The question is at which pressure the volume per atom of BeS (zinc blende) comes to 13.55 Å³, within 0.10 Å³. It was answered by calculations with PBEsol using the unnamed plane-wave code. Runs are restricted to the settings -2, -1, 0, 0.9, 2.1, 4.5, 9, 15, 22.5 and 30 GPa.

At 0 GPa, the first calculation yielded 14.16 Å³. Because pressure lowers the volume per atom, a value that is too high indicates on which side the next setting should lie. Accordingly, 0.9 GPa was tried, with a result of 14.03 Å³. A straight line through the last two runs reaches the target at about 4.22 GPa. The nearest available setting, 4.5 GPa, gave 13.56 Å³. As this falls within the tolerance, no further settings were examined.

A complete list of the runs, arranged in order of execution, is given in the following table.

| pressure (GPa) | volume per atom (Å³) |
|---|---|
| 0 | 14.16 |
| 0.9 | 14.03 |
| 4.5 | 13.56 |